Task: find which of 14 films with (0001) faces has a work function of 4.10 eV, within 0.05 eV. Work function calculated one candidate at a time with PBE in VASP 6.6.1. Earlier calculations give the following mean nearest-neighbour distance for the candidates.

| candidate | crystal structure | film | mean nearest-neighbour distance (Å) |
|---|---|---|---|
| HfPd3(0001) | P6_3/mmc | 7.0 Å | 2.7525 |
| Mg3Ni2O5(0001) | – | 11 Å, Ni at the surface | 2.0342 |
| Pt2Rh(0001) | – | 14 Å, Pt at the surface | 2.7402 |
| Ti3Sn(0001) | P6_3/mmc | 4.8 Å | 2.7612 |
| LiHg3(0001) | P6_3/mmc | 4.8 Å | 3.0096 |
| Ru(0001) | hcp | 8.6 Å | 2.6038 |
| ZrTa(0001) | – | 8 Å, Ta at the surface | 2.8165 |
| Fe2Ni9Pt(0001) | P-3m1 | 6.2 Å | 2.5189 |
| MnZn3(0001) | P6_3/mmc | 6.5 Å | 2.7159 |
| In(0001) | P6_3/mmc | 5.5 Å | 3.3833 |
| Zr3N2(0001) | R-3c | 7.9 Å | 2.1557 |
| CoCu2(0001) | P-3m1 | 6.3 Å | 2.5201 |
| Sc3Cd(0001) | P6_3/mmc | 10.4 Å | 3.1326 |
| Al(0001) | – | 12 Å, Al at the surface | 2.8537 |

The choice of candidates relies on earlier results for films with (0001) faces, in which a larger mean nearest-neighbour distance has mostly come with a smaller work function.

Start with LiHg3(0001): 3.73 eV. To bring the result up, Ti3Sn(0001) is calculated next, with a smaller mean nearest-neighbour distance of 2.7612 Å. It gives 4.23 eV. Linear estimate puts the mean nearest-neighbour distance at about 2.8258 Å, so ZrTa(0001) (2.8165 Å) is next. It gives 4.33 eV. ZrTa(0001) moved the result away from the target, against the rule of thumb. Mean nearest-neighbour distance does not decide alone. Search continues. To bring the result down, we take a crystal with a larger mean nearest-neighbour distance, namely Al(0001) at 2.8537 Å. Its result is 4.12 eV. Accepted as the crystal looked for. Total: four runs.